Calculations with r2SCAN in GPAW, done one candidate at a time, were used to find which of 16 crystals that contain calcium has an effective hole mass of 0.478 mₑ, within 0.070 mₑ. Each candidate already has a calculated minimum direct gap from earlier work. These are the values:

| candidate | structure | minimum direct gap (eV) |
|---|---|---|
| Ca2HgC3N6 | C2/m | 2.27 |
| SrCaTi2O6 | Amm2 | 2.87 |
| Ca3ZnO4 | Pm-3m | 1.79 |
| CaCu2O2 | I4_1/amd | 1.68 |
| SrCaZr2O6 | I-42m | 4.35 |
| CaMgSi2O6 | C2/c | 6.01 |
| CaMgS2 | P4/mmm | 3.03 |
| SrCaSn2O6 | Fm-3m | 2.53 |
| Ca2Mg4Bi3Sb | P3m1 | 1.45 |
| CaTiAl2O6 | P4/mmm | 1.03 |
| SrCaC2O6 | Pmc2_1 | 5.53 |
| Ca2AsF | P-3m1 | 0.35 |
| CaZr2PbO6 | I-42m | 3.79 |
| CaZn6CdS8 | P-42m | 2.46 |
| CaS | rock salt | 3.66 |
| CaZn3O4 | Amm2 | 1.66 |

The choice is guided by earlier results for crystals that contain calcium, where a larger minimum direct gap mostly came with a larger effective hole mass. The first run, for CaMgSi2O6, gives 2.168 mₑ. That is above target. Next is CaMgS2, with a smaller minimum direct gap of 3.03 eV. Result: 0.501 mₑ. CaMgS2 meets the target with 0.501 mₑ, after two runs.